The aim is to find the biaxial strain in the (0001) plane at which Sb2Te2Se (R-3m) has a maximum zone-centre phonon frequency without LO shift of 175.81 cm⁻¹, to within 0.40 cm⁻¹. Calculations use vdW-DF-C09 in SIESTA 5.4.2. Calculations can be done at -1.6, -0.8, 0, +0.8 and +1.6 % only.

At 0 %, the first run gives 183.00 cm⁻¹.

The value is above the target. To find the direction, we run at +0.8 % and get 175.57 cm⁻¹.

The result meets the target of 175.81 cm⁻¹ within the tolerance. The search ends after two runs.

For exactly 175.81 cm⁻¹, interpolation between runs gives a setting of about +0.774 %.